The task: find the biaxial strain in the (001) plane at which Mg2Cd2Te2SeS (Pmm2) has an in-plane stress of 0.44 GPa, give or take 0.04 GPa. Calculations with PET-OMat-S, run in UPET 0.3.1, will answer it. You cannot pick any value you like here. Runs are possible at -1, -0.5, +0.5 and +1 %, and at no other settings.

Our first try is at -0.5 %, and it gives -0.21 GPa.
So far the value is too low. Since more stretching needs more tensile stress, the next setting should lie on the side this points to, so we try +0.5 %. It gives 0.21 GPa.
A straight line through the last two runs reaches the target at about +1.05 %. The nearest available setting is +1 %, which gives 0.42 GPa.
Here the result matches the target of 0.44 GPa within the tolerance, and the search ends.